**The strain along [11-20] under uniaxial stress at which Ba2PCl (R-3m) reaches a chosen volume per atom**

The question is which strain along [11-20] under uniaxial stress gives Ba2PCl (R-3m) a volume per atom of 34.71 Å³, to within 0.02 Å³, and it is answered by revPBE+D3(BJ) calculations in CP2K. Calculations are available only at -1.6, -0.8, 0, +0.8 and +1.6 %, so the answer has to be chosen from among these settings.

Starting at +0.8 %, the result is 34.97 Å³. The result up to now is too high. It is known that stretching a crystal usually gives it more volume, so the setting should be changed in that sense, and we therefore try −0.8 %, obtaining 34.76 Å³. The value moved the right way but not far enough. A run further on, at −1.6 %, gives 34.65 Å³. No available setting meets the tolerance. The settings −1.6 % and −0.8 % are neighbours and their results bracket 34.71 Å³, but both miss it by too much. The best we can offer is −0.8 %, which gives 34.76 Å³, while linear interpolation between the two places the target at roughly −1.16 %.